At which biaxial strain in the (001) plane does B2AsN (P-4m2) reach a mean nearest-neighbour distance of 1.7795 Å, within 0.0020 Å? This is answered with LDA calculations in SIESTA. Only the settings -2, -1, 0, +1 and +2 % are available for calculation.

The first run, at 0 %, gives 1.7623 Å. The last result was too low. The relevant physical fact is that stretching a crystal usually moves its atoms apart. Accordingly, +1 % was chosen next. This run gave 1.7729 Å. A linear estimate from the last two runs places the target near +1.6 %. The run at +2 %, the nearest available setting, gives 1.7837 Å. The results for +1 % and +2 % lie on either side of the target of 1.7795 Å. These two settings are neighbours in the available set. Both results miss the tolerance. The nearer one belongs to +2 % and equals 1.7837 Å. The target would be reached at about +1.6 % on a straight line between them.